**Finding the share of Se replaced by Te that gives GeSe (single layer) a chosen mean nearest-neighbour distance**

We seek the share of Se replaced by Te at which GeSe (single layer) has a mean nearest-neighbour distance of 2.662 Å, within 0.010 Å. The calculations use PBE in GPAW. The available settings are 0, 25, 50, 75 and 100 %. No others can be used.

At 100 %, the first run yields 2.727 Å.

An extreme setting was tried first. The value there is too high. Only one direction is left open. Setting 75 % is run next. It yields 2.657 Å. The result is close enough to 2.662 Å. No further run is needed.